Among 14 point defects in crystals that contain aluminium, we searched for one with a defect formation energy of 6.771 eV to within 0.200 eV. Each candidate was calculated in turn with SevenNet-0 as implemented in SevenNet. The table below lists the outward shift of the neighbours of each candidate, taken from earlier calculations.

| candidate | crystal structure | defect | mean outward shift of neighbours (Å) |
|---|---|---|---|
| Al2GaInN4 | Cm | Ga vacancy (site 1 of 2), cell of 31 atoms | 0.2 |
| Y2ScAlN4 | P2/m | Al vacancy, cell of 31 atoms | 0.2 |
| Al2O3 | Pbcn | Al vacancy, cell of 39 atoms | 0.2 |
| Al2SbP | P-4m2 | Sb vacancy, cell of 31 atoms | −0.5 |
| AlGa3O6 | R3 | O vacancy (site 2 of 2), cell of 39 atoms | 0.0 |
| Al5Ga3Au4 | P-43m | Ga-on-Au antisite, cell of 24 atoms | 0.0 |
| Al3GaSb3As | R3m | Ga vacancy, cell of 31 atoms | −0.2 |
| AlInO3 | R32 | In-on-Al antisite, cell of 40 atoms | 0.2 |
| Zr6Al16Co7 | Fm-3m | Zr-on-Co antisite (site 1 of 2), cell of 29 atoms | 0.2 |
| AlGaCu2S4 | P-3m1 | Ga vacancy, cell of 31 atoms | 0.0 |
| TiAl2 | I4_1/amd | Al vacancy (next to 6 Al and 6 Ti), cell of 23 atoms | 0.0 |
| AlF3 | Cmcm | F vacancy (site 1 of 4), cell of 23 atoms | 0.1 |
| Al3GaO6 | R3 | Al vacancy (site 3 of 3), cell of 39 atoms | 0.2 |
| Al3Pt2 | P-3m1 | Al vacancy (11-fold site), cell of 29 atoms | 0.0 |

Among point defects in crystals that contain aluminium, a larger outward shift of the neighbours mostly goes with a higher defect formation energy, according to earlier results. We use this to guide the search. The Ga vacancy in AlGaCu2S4 was calculated first and gave a defect formation energy of 2.649 eV. To raise the result, the next candidate needed a larger outward shift of the neighbours. The Ga vacancy in Al2GaInN4, with 0.2 Å, gave 6.840 eV. It is therefore the crystal that was looked for. The search required two runs.